Target: a minimum direct gap of 0.6 eV, within 0.1 eV. Candidates: 8 films with (100) faces that contain oxygen. Method: PBE in VASP, one candidate per run. Values of mean nearest-neighbour distance for each candidate, from earlier calculations, are listed below.

| candidate | crystal structure | film | mean nearest-neighbour distance (Å) |
|---|---|---|---|
| Mg5ZnO6(100) | C2/m | 6.4 Å | 2.1148 |
| GaPO4(100) | I-4 | 10.0 Å | 1.5951 |
| Na2La2Sb2O(100) | Imm2 | 9.4 Å | 2.6870 |
| TiSnPb2O6(100) | I4/m | 11.4 Å | 2.0563 |
| Cd2Sn3O8(100) | C2/m | 10.6 Å | 2.0995 |
| Sr2PdO3(100) | Immm | 3.6 Å | 2.1503 |
| NaTaO3(100) | Cmcm | 7.2 Å | 1.9796 |
| GaInO3(100) | C2/m | 19.4 Å | 1.9283 |

For films with (100) faces that contain oxygen, earlier results indicate that a larger mean nearest-neighbour distance mostly goes with a smaller minimum direct gap. The next candidate is chosen on this basis.

For GaInO3(100), the first candidate, the calculated minimum direct gap is 1.6 eV.

Too high. Moving to a larger mean nearest-neighbour distance, the next run is Sr2PdO3(100) (mean nearest-neighbour distance 2.1503 Å), with a result of 0.6 eV.

This meets the target of 0.6 eV, so the search ends with this crystal after two runs.